**Setting the volume per atom of In5Sb4P (R3m) through the strain along [0001] under uniaxial stress**

The task was to find, by calculation with PBE in SIESTA, the strain along [0001] under uniaxial stress at which In5Sb4P (R3m) has a volume per atom of 34.749 Å³ within 0.020 Å³. Keep in mind that we can run it at -2.25, -1.5, -0.75 and 0 %, and at no other setting.

At 0 %, the first calculation gave 34.896 Å³. The value so far is too high. Since stretching a crystal usually gives it more volume, the next setting belongs on the side that corrects this, so I tried -1.5 %, which gives 34.616 Å³. Drawing a straight line through the last two results puts the target at roughly -0.79 %. The closest setting I could use was -0.75 %, and it gave 34.757 Å³. This result is close enough to 34.749 Å³, so no further runs are needed. The search took three runs in total.

Here are all the runs described above, in the order I made them.

| strain (%) | volume per atom (Å³) |
|---|---|
| 0 | 34.896 |
| -1.5 | 34.616 |
| -0.75 | 34.757 |